This entry records a search among 10 crystals that contain antimony for one with a Young's modulus of 77.18 GPa, within 1.00 GPa. Candidates are calculated one after another with PET-OMAD-S, using UPET.

The mean nearest-neighbour distance of each candidate, known from earlier calculations, is listed below.

```
candidate              mean nearest-neighbour distance (Å)
Al3Ga2In4Sb3As6 (Cm)                                2.5416
Ga7Sb4As3 (Cm)                                      2.5192
Al3Ga2BSb6 (P3m1)                                   2.5552
Ca2SnSb (Amm2)                                      3.0860
Al7SbAs6 (I-4m2)                                    2.4780
Mg6SbAs3 (Cm)                                       2.6770
AlGa2Sb2As (P3m1)                                   2.5519
LiZnSb (half-Heusler)                               2.7259
Al7Sb4As3 (Cm)                                      2.5309
Al3InSb4 (P-43m)                                    2.6879
```

For crystals that contain antimony, previous results suggest that the Young's modulus is mostly lower when the mean nearest-neighbour distance is larger, and the candidates are chosen with this in mind.

First, AlGa2Sb2As is calculated: 73.67 GPa. This is too low, so a crystal with a smaller mean nearest-neighbour distance is tried next: Ga7Sb4As3, whose mean nearest-neighbour distance is 2.5192 Å. It gives 77.77 GPa. This is the crystal being sought, so the search ends here.